## Which of the crystals of three elements has the volume per atom we are after?

The task is to find which of 12 crystals of three elements has a volume per atom of 8.4 Å³, within 0.3 Å³. We shall calculate the volume per atom with r2SCAN in the unnamed plane-wave code, taking one candidate after another. For every candidate we already know the mean atomic mass, as shown in the following table.

| candidate | mean atomic mass (u) |
|---|---|
| HfCuN2 (I4_1/amd) | 68 |
| Ni3Sn2O2 (R-3m) | 64 |
| TiMoN2 (R-3m) | 43 |
| SrNi2Ge2 (I4/mmm) | 70 |
| ZnCu6Bi (P-6m2) | 82 |
| MgSn2Sb2 (R-3m) | 101 |
| GaIn2N3 (P3m1) | 57 |
| MgPt2W (P4/mmm) | 150 |
| Lu2Ga8Pd (P4/mmm) | 92 |
| Al2RuB6 (R-3m) | 24 |
| TaSeO (Cmmm) | 92 |
| ZrTaC2 (P-6) | 74 |

Among crystals of three elements, a higher mean atomic mass has mostly gone with a larger volume per atom in earlier results, and this helps us decide what to try next.

The first candidate is Lu2Ga8Pd. Its volume per atom comes out as 17.9 Å³. Too high. Following the rule of thumb, we move to a lower mean atomic mass and try Al2RuB6 (24 u), which gives 8.5 Å³. This is close enough, so this crystal is our answer after two runs.